A wanted density among crystals that contain tellurium

Here 11 crystals that contain tellurium are searched for a density of 4.23 g/cm³, within 0.10 g/cm³. SevenNet-l3i5 runs in SevenNet 0.13.0 take them one after another. Each candidate comes with a known mean atomic mass, as follows:

| candidate | structure | mean atomic mass (u) |
|---|---|---|
| KTeSeO6 | Imma | 38.0 |
| NaLiTe2 | P6_3/mmc | 71.3 |
| Mn2Cd2Te3Se | P3m1 | 99.6 |
| Ca2TiTeO6 | C2/m | 35.2 |
| MgZnTe2 | Cmmm | 86.2 |
| ZnCu2GeTe4 | I-42m | 96.9 |
| Pb2TeSe | P4/mmm | 155.2 |
| Mg4SnTe2S3 | I4mm | 56.7 |
| Ge3SnTe2Se2 | Pm | 93.7 |
| Mn2Zn2Te3Se | P3m1 | 87.8 |
| Rb2Te | antifluorite | 99.5 |

The choice rests on earlier results for crystals that contain tellurium. There, the density is mostly higher where the mean atomic mass is higher. The first candidate is ZnCu2GeTe4. Its density comes out as 5.75 g/cm³. To bring the value down, the next candidate has a lower mean atomic mass: Mg4SnTe2S3 (56.7 u). It returns 4.10 g/cm³. The last two points suggest, on a straight line, a mean atomic mass of about 59.9 u. With 71.3 u, NaLiTe2 is the closest remaining choice, giving 4.14 g/cm³. That matches 4.23 g/cm³ within the tolerance, so this is the crystal.